We seek the share of O replaced by N that brings the distance to the site's neighbours of ZrO2 (CdI2 type) to 2.1128 Å. The tolerance is 0.0040 Å. Calculations use r2SCAN+D3(BJ) in VASP 6.6.1. Calculations are available only at 0, 5.56, 8.33 and 16.67 %.

We start at 5.56 %. This gives 2.1858 Å.

Too high so far. With one run, the way is unclear. We test 16.67 %, which gives 2.1927 Å.

The value moved away from the target. We go to the other side, to 0 %, and obtain 2.1129 Å.

The target is reached within the tolerance. In total, three runs were made.